**Looking through crystals that contain hafnium for the target formation energy**

We go through 12 crystals that contain hafnium one at a time, computing the formation energy with PBEsol in Quantum ESPRESSO, until one lands within 0.100 eV/atom of -0.516 eV/atom. Earlier calculations give the mean nearest-neighbour distance for each candidate, listed in the table below.

| candidate | structure | mean nearest-neighbour distance (Å) |
|---|---|---|
| Hf2WC3 | I4/mmm | 2.2100 |
| HfTi2O6 | C2 | 1.8209 |
| Zr3HfN4 | P-6m2 | 2.2655 |
| ZrHf2C3 | P2/m | 2.3103 |
| LiHf2BiO6 | R3 | 2.0778 |
| ZrHfTiGeO8 | P2 | 1.9288 |
| ZrHfCo4SiGe3 | Amm2 | 2.3641 |
| Zr7HfC8 | C2/m | 2.3255 |
| HfZnAu2 | Heusler | 2.8087 |
| HfTi2Pb3O9 | Pmm2 | 2.0226 |
| HfSi2C3 | P6_3mc | 1.9321 |
| HfTa2V2C5 | Immm | 2.1288 |

Among crystals that contain hafnium, a larger mean nearest-neighbour distance mostly goes with a higher formation energy, according to earlier results. The search uses this to pick candidates.

We begin the search at Zr3HfN4, which yields -1.927 eV/atom. Too low. We pick ZrHfCo4SiGe3 with a larger mean nearest-neighbour distance of 2.3641 Å and obtain -0.595 eV/atom. The result meets the target of -0.516 eV/atom, so this crystal is the answer.